## Search over pressure for a wanted change in volume per atom of Na5LiSe6 (P-62m)

It was to be found at which pressure the change in volume per atom of Na5LiSe6 (P-62m) comes to -12.67 %, within 0.50 %. For this, calculations were run with PET-MAD-S 1.6 in UPET. Runs can only be carried out at the following settings: 1.5, 3, 4.5 and 6 GPa.

First, a run at 3 GPa was made, giving -9.30 %.

Too high a value was obtained, and one run does not show which way to go. A second run at 1.5 GPa gave -5.23 %.

By a linear estimate through the last two runs, about 4.2 GPa would be needed. At 4.5 GPa, the nearest setting available, -12.67 % was obtained.

The tolerance is met by this value, so the search was concluded.